We're looking among 12 crystals of space group R3 that contain oxygen for one with an elastic constant C11 of 258.1 GPa, to within 6.0 GPa. We work through them one by one, using MACE-MPA-0 in MACE 0.3.16.

Here is the mean nearest-neighbour distance of each candidate, from earlier calculations:

| candidate | mean nearest-neighbour distance (Å) |
|---|---|
| Ti2GaCuO6 | 1.92 |
| Mg2NbGeO6 | 1.97 |
| ZnPbBi2O6 | 2.16 |
| FeCuSn2O6 | 2.07 |
| TiAlGa2O6 | 1.93 |
| FeRuBi2O6 | 2.11 |
| VAlNi2O6 | 1.89 |
| Hf2FeCuO6 | 2.06 |
| Y2ScGaO6 | 2.11 |
| Lu2ScAlO6 | 2.02 |
| Li4TaV2BiO12 | 1.90 |
| ZnCuSi2O6 | 1.83 |

For crystals of space group R3 that contain oxygen, a larger mean nearest-neighbour distance has mostly gone with a lower elastic constant C11 in earlier results, so that's a useful guide here.

1. We begin with VAlNi2O6 and get an elastic constant C11 of 331.2 GPa.
2. Too high. Next is Lu2ScAlO6, whose mean nearest-neighbour distance is larger at 2.02 Å, and it gives 311.7 GPa.
3. The value being too high, the search turns to FeRuBi2O6, which has a larger mean nearest-neighbour distance (2.11 Å). Its calculated value is 172.9 GPa.
4. Fitting a straight line through the last two results, we'd want a mean nearest-neighbour distance of roughly 2.05 Å. Hf2FeCuO6 comes closest among the rest at 2.06 Å. It gives 258.0 GPa.

This one meets the target of 258.1 GPa within the tolerance, which makes it the crystal we were after.